A target refractive index among crystals of space group R3c

Among 13 crystals of space group R3c, the aim is to find one whose refractive index equals 2.342 to within 0.040. Candidates are calculated one after another with PBEsol in VASP. The band gap of the candidates, as obtained in earlier calculations, is summarised in the following table.

```
candidate,band gap (eV)
ZnGeO3,1.661
Ag3PS3,0.983
ZnSiO3,3.668
LiNbO3,3.470
Ag3AsS3,0.820
MgHfO3,5.201
NaNbO3,2.668
TiZnO3,2.841
MgSiO3,5.408
YInO3,2.656
YGaO3,3.787
CdTiO3,2.466
SrTiO3,2.047
```

Among crystals of space group R3c, a larger band gap mostly goes with a smaller value of refractive index, according to earlier results. The search makes use of this.

The first candidate is TiZnO3, with a refractive index of 2.488. Because the result is too high, ZnSiO3 is calculated next. Its band gap of 3.668 eV is larger, and it yields 2.006. From a linear estimate, the target corresponds to a band gap of about 3.092 eV. The search continues with LiNbO3, whose band gap of 3.470 eV is nearest, and obtains 2.342. This crystal matches the target 2.342, so the search stops here after three runs.